Si3GeSnC3 (P3m1): which thickness of a film with (11-20) faces gives a mean nearest-neighbour distance of 1.938 Å, to within 0.001 Å? Calculations with PBE in VASP should answer this. Calculations are limited to the settings 3.4, 5.1, 6.8 and 8.5 Å.

The first calculation, at 6.8 Å, comes out at 1.941 Å.
Since the value is too high and one run cannot show the trend, a run at 8.5 Å follows. It gives 1.957 Å.
The value moved the wrong way. Switched to the opposite side, 5.1 Å, which gives 1.938 Å.
That meets the target of 1.938 Å within tolerance. No further runs needed.